The question is which of 11 bismuth-doped crystals has a change in volume per atom of 0.492 %, within 0.100 %. I calculate the change in volume per atom with PET-OMat-S in UPET 0.3.1, one candidate at a time. The distance to the site's neighbours of each candidate is known from earlier calculations and appears in the table below.

| candidate | crystal structure | defect | mean distance to neighbours (Å) |
|---|---|---|---|
| Pb6Te5Se | P-3m1 | Bi-doped, cell of 36 atoms | 3.123 |
| Si2Ge3Sn | I-4m2 | Bi-doped, cell of 30 atoms | 2.747 |
| MgHfIn2O6 | P-3m1 | Bi-doped, cell of 40 atoms | 2.433 |
| GeSn2C | P3m1 | Bi-doped, cell of 36 atoms | 2.862 |
| AlAgTe2 | I-42d | Bi-doped, cell of 32 atoms | 2.787 |
| Si5Sn | P3m1 | Bi-doped, cell of 24 atoms | 2.666 |
| Cd2HgTe2S | P3m1 | Bi-doped, cell of 24 atoms | 2.861 |
| HfO2 | P2_1/c | Bi-doped, cell of 24 atoms | 2.294 |
| Si2GeSn3N8 | Imm2 | Bi-doped, cell of 28 atoms | 2.219 |
| La3Si2 | P4/mbm | Bi-doped, cell of 30 atoms | 2.898 |
| HfSn3S8 | R-3m | Bi-doped, cell of 48 atoms | 2.621 |

Earlier results for bismuth-doped crystals show that those with a larger distance to the site's neighbours mostly have a smaller change in volume per atom, and I use that to guide the choice.

I start with Bi-doped Cd2HgTe2S, which gives 0.336 %. Since the result lies below the target, I pick Bi-doped AlAgTe2, whose distance to the site's neighbours is smaller at 2.787 Å. It gives 0.533 %. This meets the target 0.492 % within the tolerance, and the search ends with this crystal.